Here the question is which crystal among 12 films with (100) faces reaches an ionisation energy of 6.62 eV, within 0.20 eV. We calculate the ionisation energy candidate by candidate with LDA in SIESTA 5.4.2. The crystal structures used here had been relaxed beforehand with r2SCAN. The table below lists the band gap of every candidate, taken from earlier calculations.

\begin{tabular}{lrrr}
\hline
candidate & crystal structure & film & band gap (eV) \\
\hline
CsAg3S2(100) & C2/m & 21.9 Å & 0.426 \\
MgZn4S5(100) & Imm2 & 3.8 Å & 3.342 \\
Ga5P4N(100) & Imm2 & 7.4 Å & 1.426 \\
ZrO2(100) & C2/m & 19.0 Å & 4.151 \\
CaLi2SiO4(100) & I-42m & 7.6 Å & 3.547 \\
Ba2Sr2P2O(100) & I4/mmm & 9.6 Å & 1.169 \\
Ca4Bi2O(100) & I4/mmm & 4.7 Å & 1.060 \\
SiO2(100) & rutile & 6.3 Å & 4.651 \\
NaSbO3(100) & Pnma & 11.0 Å & 0.814 \\
Al2GaInN4(100) & I-4 & 4.5 Å & 0.894 \\
Ga2SeS(100) & Pmn2\_1 & 9.3 Å & 1.092 \\
Cd5Se2S3(100) & I-4m2 & 4.2 Å & 2.050 \\
\hline
\end{tabular}

Since earlier results for films with (100) faces show that those with a larger band gap mostly have a higher ionisation energy, we let the band gap guide our choice.

The first candidate is CsAg3S2(100), and the calculation gives 4.20 eV. That falls short of the target, so we move to Cd5Se2S3(100), which has a larger band gap of 2.050 eV. The calculation gives 6.05 eV. Since we are below the target, the next candidate should have a larger band gap. We choose MgZn4S5(100), whose band gap is 3.342 eV, and get 6.50 eV. With this result the search is over, because this crystal is the one being sought.